The objective is a Fermi velocity of 7.29 ×10⁵ m/s for NbMo (Cmmm), to within 0.07 ×10⁵ m/s, by adjusting the biaxial strain in the (100) plane. Each run is a TPSS calculation in Quantum ESPRESSO. The calculations were performed on structures that had been relaxed beforehand with r2SCAN. Only the following settings can be evaluated: -1.5, 0, +1.5 and +3 %.

The starting point is +3 %. The result there is 6.62 ×10⁵ m/s. The opening run was placed at the end of the range and returned a value below the target. This leaves candidate settings on one side only. The run at +1.5 % follows and yields 7.09 ×10⁵ m/s. The last step went in the right direction but not far enough. The next run, at 0 %, gives 7.45 ×10⁵ m/s. No setting is found. The target of 7.29 ×10⁵ m/s falls between the results of 0 % and +1.5 %, which are adjacent settings, and neither is within the tolerance. The result for 0 %, 7.45 ×10⁵ m/s, is the closer of the two. Linear interpolation gives about +0.7 % as the setting that would meet the target.

All runs discussed in the preceding text are summarized in the table below, in order of execution.

| strain (%) | mean Fermi velocity (×10⁵ m/s) |
|---|---|
| 3 | 6.62 |
| 1.5 | 7.09 |
| 0 | 7.45 |